Among 10 crystals that contain caesium, we look for one whose formation energy equals −2.2899 eV/atom within 0.0600 eV/atom. VASP calculates the formation energy at the r2SCAN level for one candidate at a time. The mean atomic mass is known beforehand for each candidate:

```
candidate      structure  mean atomic mass (u)
CsRb2ScF6           I4/m                    46
Cs2ZrCl6           Fm-3m                    63
Cs3Sr2PbCl9        P-3m1                    73
Cs2SeBrF6          Fm-3m                    54
Cs2InAgCl6         Fm-3m                    70
Cs2LiSbI6          Fm-3m                   116
Cs3SbAsI9           P3m1                   124
CsSnBr3             Pnma                    98
CsKF2             P4/mmm                    53
Cs2CdSnBr2Cl4     I4/mmm                    80
```

Earlier results show a trend within crystals that contain caesium. A higher mean atomic mass mostly comes with a higher formation energy, which points to the next candidate.

First, Cs2LiSbI6 yields −1.3021 eV/atom.

Above target. Next comes Cs3Sr2PbCl9, with a lower mean atomic mass (73 u), and the result is −2.3173 eV/atom.

This crystal satisfies the target of −2.2899 eV/atom within the tolerance, and the search closes after two runs.